Calculations with PET-OMat-S, run in UPET 0.3.1, are used to locate the strain along [0001] under uniaxial stress at which the uniaxial stress of Co6Cu5Ru3 (P3m1) comes to 2.640 GPa, with a tolerance of 0.300 GPa. Calculations are available at -1, -0.5, +0.5 and +1 % and at no other settings.

We begin at -0.5 %, where the calculation yields -1.307 GPa.
The value so far is too low. Since more stretching needs more tensile stress, the next setting is +0.5 %, which gives 1.288 GPa.
Fitting a straight line to the last two runs gives an estimate of about +1.02 % for the target. With +1 % as the nearest available setting, the result is 2.539 GPa.
Here the result agrees with the target of 2.640 GPa to within the tolerance, and the search closes after three runs.